Problem: for In4Au (Ccce), which biaxial strain in the (010) plane brings the strain normal to the plane to -2.3 % within 0.3 %? Each trial is a PET-MAD-S 1.6 calculation in UPET 0.3.1. The search is restricted to -2, -1, +1 and +2 %, since no other settings can be run.

Run 1, at +2 %, gives -2.9 %. So far the result is too low, and a crystal that is stretched in a plane usually gets thinner across it. This points to -1 %, which gives 1.2 %. Between -1 % and +2 % the result crosses the target, so the next setting is +1 %. It gives -1.3 %. The search ends without a match: +1 % and +2 % are neighbouring settings whose results bracket -2.3 %, yet both miss the tolerance. Closest is +2 % (-2.9 %). Linear interpolation places -2.3 % at about +1.6 %.